**Which pressure gives Ba2FeMoO6 (Fm-3m) the lattice parameter a we want?**

Calculations with MACE-MPA-0, run in MACE, are used here to find the pressure that brings the lattice parameter a of Ba2FeMoO6 (Fm-3m) to 8.1020 Å within 0.0050 Å. Here the choice is restricted: a run can be set up at 0, 1.5, 3, 4.5 and 6 GPa, but nowhere else.

At 0 GPa, the starting point, the result is 8.2068 Å. The result so far is too high, and physics points the way: pressure usually shortens the lattice parameters. Moving accordingly to 3 GPa gives 8.1425 Å. Going by a straight line through the last two runs, the target should be near 4.9 GPa. The nearest setting, 4.5 GPa, produces 8.1142 Å. Closer, but not close enough. Pushing on to 6 GPa gives 8.0870 Å. The search ends without a match. The settings 4.5 GPa and 6 GPa are neighbours, and the target of 8.1020 Å lies between their results, yet neither comes within the tolerance. The closer of the two is 4.5 GPa, with 8.1142 Å, and a straight line between the two results reaches the target at about 5.2 GPa.